**Lattice parameter c of ZnAlAsSe (R3m) as a function of share of As replaced by Sb**

We seek the share of As replaced by Sb that brings the lattice parameter c of ZnAlAsSe (R3m) to 19.797 Å, within 0.050 Å, using HSE06 calculations in the unnamed code. Runs can be made only at 0, 33.3, 66.7 and 100 %.

At 0 %, the first run gives 19.707 Å.

The starting setting was at one end of the range, and it fell short. Hence only settings on the opposite side are left, and 33.3 % is tried next, giving 19.938 Å.

The available settings do not reach 19.797 Å within the tolerance. The bracketing neighbours are 0 % and 33.3 %, and the closer of the two is 0 %, with 19.707 Å. Joining the two results by a straight line, the target corresponds to about 13 %.